### Biaxial strain in the (100) plane required for a target volume per atom in Nb4VN5 (I4/mmm)

Search over biaxial strain in the (100) plane for Nb4VN5 (I4/mmm). Goal: volume per atom 10.38 Å³ ± 0.02 Å³. Each run uses PBEsol in the unnamed plane-wave code. The available settings are limited to 0, +1, +2 and +3 %.

Run 1 at 0 % yields 10.17 Å³. The result so far is too low, and stretching a crystal usually gives it more volume. This points to +1 %, which gives 10.28 Å³.

From a straight line through the two latest results, the target is expected near +1.9 %. At +2 %, the nearest setting available, the result is 10.39 Å³. This is within tolerance. The search ends.

The table gives every run in chronological order.

| strain (%) | volume per atom (Å³) |
|---|---|
| 0 | 10.17 |
| 1 | 10.28 |
| 2 | 10.39 |